Share of Zn replaced by Mg as a control parameter for the lattice parameter a of ZnO (rock salt)

The share of Zn replaced by Mg at which the lattice parameter a of ZnO (rock salt) equals 4.1923 Å within 0.0040 Å is sought. Calculations are carried out with r2SCAN in VASP. Runs are restricted to the settings 0, 25, 50, 75 and 100 %.

A first calculation at 75 % yields 4.2184 Å. Because a single run gives no indication of how the setting should be changed to lower the value, a second run is performed at 50 %. The result is 4.2404 Å. The direction of the last step was incorrect. A run in the opposite direction, at 100 %, gives 4.1941 Å. The target is met at 100 %, where the value is 4.1941 Å. The search required three runs.